**Finding a crystal with a chosen formation energy among crystals of space group R-3c**

Here 9 crystals of space group R-3c are checked one at a time for a formation energy of −0.79 eV/atom, to within 0.07 eV/atom, using PBE in SIESTA. Earlier calculations give the volume per atom for each candidate:

| candidate | volume per atom (Å³) |
|---|---|
| Al2O3 | 8.8 |
| LiNbO3 | 11.0 |
| In2O3 | 13.5 |
| ScMnO3 | 10.8 |
| Ga2O3 | 10.2 |
| ScCoO3 | 9.7 |
| Zr3S | 21.9 |
| Zr3N | 18.3 |
| Hf3O | 17.4 |

We can use a trend seen before in crystals of space group R-3c: a larger volume per atom mostly comes with a higher formation energy. It points to the next candidate.

For Hf3O, the first candidate, the calculation gives −1.36 eV/atom.

That is below the target. A crystal with a larger volume per atom should help, so Zr3S (21.9 Å³) is next, giving −0.78 eV/atom.

Found it after two runs. The search ends.